I search for the share of Ge replaced by C that brings the mean nearest-neighbour distance of Si2Ge2Sn (Cm) to 2.2974 Å ± 0.0300 Å, calculating with MACE-MPA-0 in MACE 0.3.16. Runs are available at 0, 25, 50 and 100 % and at no other settings.

I start at 50 % and obtain 2.0919 Å.

Too low so far. I probe 25 % to see which way the value moves, and obtain 2.2873 Å.

This result lies within the tolerance of the target, and I stop after two runs.